# Searching crystals that contain palladium for a chosen density

Among 10 crystals that contain palladium, we look for one whose density is 7.1 g/cm³, give or take 0.3 g/cm³, using PBE+D3(BJ) in VASP to calculate one candidate after another. The mean atomic mass of every candidate is already known and listed below.

| candidate | mean atomic mass (u) |
|---|---|
| HfPd (CsCl type) | 142.5 |
| SrPd2As2 (I4/mmm) | 90.1 |
| NiPdIrWMo (Cm) | 127.4 |
| NiPdIrWMo (P3m1) | 127.4 |
| Al3Pd (Cu3Au type) | 46.8 |
| LaPd3P (I-43m) | 97.8 |
| TiPd (CsCl type) | 77.1 |
| PdTe2 (CdI2 type) | 120.5 |
| InPd (CsCl type) | 110.6 |
| Pd3PbC (Pm-3m) | 107.7 |

Among crystals that contain palladium, a higher mean atomic mass has mostly gone with a higher density in earlier results, and the search uses this to pick candidates.

1. For LaPd3P, the first candidate, the result is 8.9 g/cm³.
2. The value is above the target, so the next choice is TiPd, with a lower mean atomic mass of 77.1 u, and it gives 8.4 g/cm³.
3. That is too high, so the next candidate should have a lower mean atomic mass: Al3Pd, at 46.8 u. It gives 5.2 g/cm³.

Across three runs, the results and the guiding rule narrowed the likely mean atomic mass of the wanted crystal to between 46.8 u and 77.1 u. Yet the list of untried candidates holds none in that range. The search therefore closes with TiPd as the closest result, at 8.4 g/cm³.